The task is to find the pressure at which H3C5 (P2_1/c) has a minimum direct gap of 3.33 eV, within 0.02 eV. I use HSE06+D3 in VASP 6.6.1 for the calculations. You can choose among 0, 2, 4 and 6 GPa, since these are the settings at which runs can be done.

My first run, at 6 GPa, gives 2.85 eV.
Because the first setting was already the last one available in its direction, a value that is too low leaves me with one side to search. I pick 2 GPa and obtain 3.14 eV.
The linear estimate from the last two runs is about -0.6 GPa. I use 0 GPa, the nearest available setting, which gives 3.33 eV.
The result lies within the tolerance, so I am done after three runs.

The table below lists all the runs I have just described, in the order in which I made them.

```
pressure (GPa)	minimum direct gap (eV)
6	2.85
2	3.14
0	3.33
```